Using the unnamed code with HSE06, the elastic constant C11 was computed candidate by candidate to find which of 8 crystals that contain zirconium comes to 150 GPa within 10 GPa. Earlier calculations provide the volume per atom of each candidate, as given in the table below.

```
candidate,structure,volume per atom (Å³)
ZrTiCu,P4/nmm,17.5
ZrNiGe2,P4/nmm,16.1
ZrCoGe2,P4/nmm,15.8
ZrTa2SiC4,P3m1,13.6
ZrC,rock salt,12.9
Zr3Al3Cu2Pt,P-62m,17.0
ZrZnN2,P3m1,12.2
ZrNbC2,P-3m1,11.9
```

Earlier results for crystals that contain zirconium show that those with a larger volume per atom mostly have a lower elastic constant C11. This trend guided the choice of candidates. Calculation starts with ZrTa2SiC4, which gives 294 GPa. The value lies above the target. The search therefore moves to ZrCoGe2, whose volume per atom of 15.8 Å³ is larger, and obtains 253 GPa. As the value is above the target, Zr3Al3Cu2Pt is chosen next for its larger volume per atom of 17.0 Å³, and it gives 229 GPa. Too high. A crystal with a larger volume per atom is chosen, ZrTiCu (17.5 Å³), and gives 155 GPa. Hence this crystal is the one being looked for, and no further candidates need to be examined.